At which biaxial strain in the (010) plane does the volume per atom of Si3GeO8 (Immm) reach 8.44 Å³, within 0.03 Å³? Calculations with PBEsol in the unnamed code answer this. We can compute the crystal only at -1.5, 0, +1.5 and +3 %.

Starting at 0 %, we get 8.24 Å³. The value so far is too low. Since stretching a crystal usually gives it more volume, the next run moves to +3 %, which gives 8.65 Å³. Drawing a straight line through the two latest points puts the target near +1.5 %. At +1.5 %, the nearest setting we can use, the value is 8.44 Å³. That is within the tolerance, so the search stops here.